**A worked example: biaxial strain in the (0001) plane and the mean nearest-neighbour distance of Ca5As3H (P6_3/mcm)**

Here we search for one setting. What biaxial strain in the (0001) plane brings the mean nearest-neighbour distance of Ca5As3H (P6_3/mcm) to 2.8834 Å? We accept any result within 0.0030 Å. The runs use GPAW with PBE. The available settings are -2, -1, 0, +1 and +2 %. No values in between can be computed here.

The first run is at 0 %. It gives 2.8514 Å.
Physics tells us that stretching a crystal usually moves its atoms apart. The value is too low, so we step to +2 %. The result is 2.8844 Å.
This is close enough to the target of 2.8834 Å. We stop here.
For the exact target of 2.8834 Å, interpolation between the runs gives about +1.94 %.